## Finding the biaxial strain in the (11-20) plane that gives Si7Sn (R3) a chosen density

For Si7Sn (R3), we search for the biaxial strain in the (11-20) plane that brings the density to 3.36 g/cm³, allowing a deviation of 0.01 g/cm³. All runs use PET-OMat-S in UPET 0.3.1. Only the following settings are available for runs: -4.5, -3, -1.5 and 0 %.

The first run, at 0 %, gives 3.30 g/cm³.

The value so far is too low. Since stretching a crystal usually lowers its density, the next setting should be -1.5 %. The run at -1.5 % gives 3.36 g/cm³. We have reached the target of 3.36 g/cm³ within the tolerance, which ends the search.